## Target transverse strain for Al2O3 (R3m) through adjustment of the strain along [0001] under uniaxial stress

For Al2O3 (R3m), we search for the strain along [0001] under uniaxial stress that brings the transverse strain to -0.202 % within 0.040 %. Each run is a PBE+D4 calculation in CP2K. Keep in mind that calculations can be run only at -2.4, -1.2, +1.2 and +2.4 %, so the answer has to be one of these settings.

We start at -2.4 % and obtain 0.436 %.
The result so far is too high, and a crystal that is stretched in one direction usually shrinks across it. On that basis the search continues with -1.2 %, which returns 0.205 %.
Following a straight line through the last two runs leads to roughly +0.9 %. The closest available setting, +1.2 %, yields -0.184 %.
Since this is within the tolerance, we stop here.